Task: find which of 11 crystals of space group P-31m has a band gap of 5.049 eV, within 0.300 eV. The band gap is calculated for one candidate at a time, with HSE06@PBE in GPAW. Before these calculations, the structures were relaxed with PBE. The table lists the known mean atomic mass of each candidate.

| candidate | mean atomic mass (u) |
|---|---|
| CdAs2O6 | 39.81 |
| CaAs2O6 | 31.77 |
| BaSb2O6 | 52.98 |
| SrSb2O6 | 47.46 |
| SrAs2O6 | 37.05 |
| HgAs2O6 | 49.60 |
| Li2HfF6 | 34.04 |
| Li2ZrF6 | 24.34 |
| CaSb2O6 | 42.18 |
| PbAs2O6 | 50.34 |
| PbSb2O6 | 60.75 |

Guide for the choice: among crystals of space group P-31m, a higher mean atomic mass has mostly come with a smaller band gap in earlier results. We start with Li2ZrF6. Result: 9.370 eV. The result is above target. We move to a higher mean atomic mass and pick CaSb2O6 (42.18 u). Result: 4.406 eV. A straight line through the last two results puts the target at a mean atomic mass of about 39.87 u. Of those left, CdAs2O6 comes nearest (39.81 u). It gives 3.624 eV. CdAs2O6 breaks the rule of thumb. Its result is further from the target, so the mean atomic mass alone is not enough. The search continues. With the value too low, a candidate with a lower mean atomic mass follows. Li2HfF6, whose mean atomic mass is 34.04 u, gives 10.017 eV. A linear estimate puts the target at about 38.52 u in mean atomic mass. The nearest candidate left is SrAs2O6, with 37.05 u. Result: 4.957 eV. The target was 5.049 eV. This crystal meets it, so the search stops.